Searching crystals that contain tantalum for a target shear modulus

Target: a shear modulus of 29.54 GPa, within 2.00 GPa. The candidates are 11 crystals that contain tantalum. Their shear modulus is calculated one by one with SevenNet-0 in SevenNet.

The mean nearest-neighbour distance of every candidate is known from earlier calculations. It is listed below.

| candidate | mean nearest-neighbour distance (Å) |
|---|---|
| Ta2VN3 (P-6) | 2.06 |
| Ta7In (Im-3m) | 2.89 |
| Ta2Nb2WMoP6 (Amm2) | 2.49 |
| Ta2VN3 (P-6m2) | 2.19 |
| TaVC (P3m1) | 2.09 |
| Ta2Cu3Ag (P3m1) | 2.70 |
| TaCrO4 (Cmcm) | 1.88 |
| TaCrN2 (P4/mmm) | 2.15 |
| TaWMo2P4 (Cm) | 2.45 |
| TaMnAlPt (F-43m) | 2.67 |
| TaNb3W4Mo4 (Cm) | 2.71 |

The candidates are crystals that contain tantalum. For such crystals that contain tantalum, earlier results link a larger mean nearest-neighbour distance with a lower shear modulus in most cases. The choice relies on this link.

First candidate: TaCrN2. The calculation gives 52.47 GPa.

The result is too high. Next comes Ta2Nb2WMoP6, with a larger mean nearest-neighbour distance of 2.49 Å. Its value is 69.77 GPa.

With Ta2Nb2WMoP6, the result drifted away from the target. So the mean nearest-neighbour distance is only a rough guide. The search goes on. Since the value is too high, Ta7In follows, its mean nearest-neighbour distance being larger at 2.89 Å. It yields 16.44 GPa.

A linear estimate from the last two results points to a mean nearest-neighbour distance near 2.79 Å. The closest candidate left is TaNb3W4Mo4, with 2.71 Å. Its result is 30.29 GPa.

It matches the target of 29.54 GPa. The search stops after four runs.